Target: effective electron mass = 0.385 mₑ ± 0.050 mₑ. Candidates: 10 crystals that contain lithium. Method: r2SCAN+D4 in VASP 6.6.1, one candidate per run.

The band gap of each candidate is known from earlier calculations and is listed below.

```
candidate      structure  band gap (eV)
Li5BiO             F-43m           0.52
LiF            rock salt          10.69
BaLiLaTeO6         F-43m           4.04
LiN3                R-3m           3.99
LiHO              P4/nmm           5.01
LiAsO3               R-3           4.63
LiBiO2              P4mm           1.82
LiBiO3               R-3           1.69
LiSbO3               R-3           3.79
Li2Se       antifluorite           3.45
```

Among crystals that contain lithium, a larger band gap has in earlier results mostly gone with a larger effective electron mass. The choice of candidates follows this rule.

1. Calculation begins with LiN3, which gives 1.585 mₑ.
2. Too high. Next: LiBiO3, with a smaller band gap (1.69 eV). Result: 0.389 mₑ.

This is the crystal sought. The search is complete after two runs.